### Finding the pressure at which ZnHgS2 (P6_3mc) reaches a target band gap

At which pressure does the band gap of ZnHgS2 (P6_3mc) come to 0.96 eV, within 0.01 eV? This question is answered here with r2SCAN calculations in GPAW 26.7.0. Only the settings 0, 1.5, 3 and 4.5 GPa were available for the runs.

I started with a run at 0 GPa, which gives 0.84 eV. A value below the target was obtained in the first run, which used a setting at one end of the range. The search is therefore continued on the one remaining side, with 1.5 GPa. The result is 0.88 eV. According to a straight line through the last two points, the target lies at about 4.5 GPa. The nearest setting that can be used is 4.5 GPa, which gives 0.96 eV. This value is sufficiently close to the target, and so no further runs were needed.